Screening of crystals that contain molybdenum for a set minimum direct gap

Which of 11 crystals that contain molybdenum has a minimum direct gap of 1.029 eV, within 0.070 eV? The minimum direct gap is calculated with SCAN in VASP, one candidate at a time. Structures used here come from an earlier relaxation with PBEsol.

Known values of mean atomic mass for all candidates are as follows.

```
candidate          mean atomic mass (u)
W3MoO12 (P4)                         52
CrWMoTeO12 (P4)                      41
Sr2MoPbO6 (Fm-3m)                    57
Na2ZrMoO6 (R3)                       33
Mg2CrMoO8 (Amm2)                     27
WMoO6 (P2_1)                         47
Na2HfMoO6 (R3)                       42
W3MoO12 (Pmm2)                       52
KMoS2 (P-1)                          50
MoTe2O9 (P-3m1)                      41
W3MoO12 (I4mm)                       52
```

In earlier results for crystals that contain molybdenum, crystals with a higher mean atomic mass mostly show a smaller minimum direct gap, and the candidates are chosen accordingly. W3MoO12 (Pmm2) is the first candidate. Its minimum direct gap is 0.666 eV. Since the result is too low, WMoO6 is chosen for its lower mean atomic mass (47 u). It gives 1.678 eV. Using a straight line through the last two results, the target mean atomic mass is about 50 u. Among the remaining candidates KMoS2 is closest, at 50 u, and yields 1.035 eV. That value lies within the tolerance, and the search among crystals ends here after three runs.